Bulk modulus as a selection criterion for crystals of three elements

This section describes a search among 13 crystals of three elements for a bulk modulus of 370.9 GPa, with a tolerance of 10.0 GPa. Calculations are performed with PBEsol in the unnamed plane-wave code, one candidate at a time.

Values of volume per atom from earlier calculations are given for each candidate in the following table.

```
candidate,structure,volume per atom (Å³)
Ti3GaC2,P6_3/mmc,12.2
WMo7N8,P3m1,9.8
TiTaNb2,P4mm,17.2
TaMo3N4,P-6m2,10.0
Cd2PCl,R3m,27.2
YAgS2,P-42_1m,21.0
LuWO4,Cmmm,12.4
IrRuO4,P-42_1m,10.4
Y5GaN6,P-6m2,16.0
Zn2SnO4,Pbam,11.5
HfTaC2,P-3m1,12.2
AlFeCo2,Heusler,11.1
Ti2Al5Ag,Amm2,15.6
```

The choice of candidates is guided by earlier results for crystals of three elements, in which a larger volume per atom mostly goes with a lower bulk modulus. For LuWO4, the first candidate, the calculated bulk modulus is 201.2 GPa. The last result falls short of the target. A candidate with a smaller volume per atom is therefore calculated: TaMo3N4 (10.0 Å³), which yields 374.2 GPa. The target is thereby met within the tolerance, and this crystal is taken as the one looked for.